This section determines the pressure at which the volume per atom of CoAg (R-3m) reaches 13.955 Å³, within 0.050 Å³, using PBE calculations in VASP. Calculations are available only at the settings 0, 3, 6, 9 and 12 GPa.

Starting at 0 GPa, the calculation returns 14.566 Å³.

Physical reasoning fixes the next step. The present value is too high, and pressure lowers the volume per atom, so the search continues with 6 GPa, giving 13.955 Å³.

This value lies within the tolerance of the target, so the search stops here.